## How the strain along [001] under uniaxial stress controls the band gap of PbTiO3 (I4/m)

In this exercise we ask at which strain along [001] under uniaxial stress the band gap of PbTiO3 (I4/m) reaches 2.428 eV, within 0.010 eV. We answer the question with PBE calculations in VASP 6.6.1. You are limited to the settings -2, -1, 0, +1 and +2 %, and no runs can be made at values in between.

At +1 %, where we start, the calculation gives 2.352 eV. The value lies below the target. Since one run does not show the direction, we try +2 % next, which gives 2.304 eV. A straight line through the last two runs reaches the target at about -0.6 %. The nearest available setting is -1 %, and it gives 2.466 eV. Fitting a straight line through the last two runs, we expect the target at about -0.3 %, so the next run is at 0 %, the nearest possible setting. It gives 2.405 eV. No available setting meets the target of 2.428 eV. It lies between the results for the neighbouring settings -1 % and 0 %, yet both miss it by more than the tolerance allows. Of these, 0 % comes closest with 2.405 eV, while linear interpolation between them places the target at roughly -0.4 %.

For reference, all of these runs are collected in the following table in the order they were made.

```
strain (%)	band gap (eV)
1	2.352
2	2.304
-1	2.466
0	2.405
```